Finding a target volume per atom among crystals that contain calcium

We look for a volume per atom of 18.4 Å³, within 1.0 Å³, among 9 crystals that contain calcium. Each candidate is calculated in turn with PBE in VASP 6.6.1.

For every candidate the mean atomic mass is known in advance. It is given in the table below.

| candidate | structure | mean atomic mass (u) |
|---|---|---|
| Sr2Ca | P4/mmm | 71.8 |
| Ca2Sb3 | R-3c | 89.1 |
| Ca2BF | P-3m1 | 27.5 |
| Ca3Zr3N2 | P4/mmm | 52.7 |
| CaTi6 | Fm-3m | 46.8 |
| CaOsH | P4/mmm | 77.1 |
| CaCu3C2 | P6/mmm | 42.5 |
| Ca2Se | I-4m2 | 53.0 |
| CaC | P4/mmm | 26.0 |

Among crystals that contain calcium, a higher mean atomic mass has mostly gone with a larger volume per atom in earlier results. The search uses this to pick candidates.

We start with Ca2Se. Its volume per atom comes out as 39.8 Å³.

That is above the target, so the next candidate has a lower mean atomic mass: CaC, at 26.0 u. It gives 15.1 Å³.

A straight line through the last two results puts the target at a mean atomic mass of about 29.6 u. Of the crystals left, Ca2BF comes nearest, at 27.5 u, and gives 19.0 Å³.

This crystal is the one that was looked for, so the search stops here.